Target: a band gap of 0.44 eV within 0.06 eV, among 8 crystals that contain aluminium. Each candidate is calculated in turn with PBE+D3(BJ) in SIESTA. Structures were relaxed beforehand with PBE. Already known mean atomic mass per candidate:

<table>
<tr><th>candidate</th><th>mean atomic mass (u)</th></tr>
<tr><td>GaAlSb2 (Pmc2_1)</td><td>85.1</td></tr>
<tr><td>Al3Ga3As2N4 (Cm)</td><td>41.3</td></tr>
<tr><td>AlGa7N8 (P3m1)</td><td>39.2</td></tr>
<tr><td>AlN (wurtzite)</td><td>20.5</td></tr>
<tr><td>Al2Ga3As4P (R3m)</td><td>59.4</td></tr>
<tr><td>AlGaCu2O4 (P-3m1)</td><td>36.0</td></tr>
<tr><td>Al2GaAsP2 (Imm2)</td><td>43.4</td></tr>
<tr><td>AlIn5AsP5 (P1)</td><td>69.2</td></tr>
</table>

Among crystals that contain aluminium, those with a higher mean atomic mass have mostly had a smaller band gap in earlier results, which guides the search.

For Al2Ga3As4P, the first candidate, band gap is 0.83 eV. The value is above the target, so the next candidate has a higher mean atomic mass. This is AlIn5AsP5 (69.2 u), which gives 0.82 eV. Above the target, so a higher mean atomic mass is tried next. GaAlSb2, at 85.1 u, gives 0.42 eV. The search ends with GaAlSb2 at 0.42 eV, meeting 0.44 eV after three runs.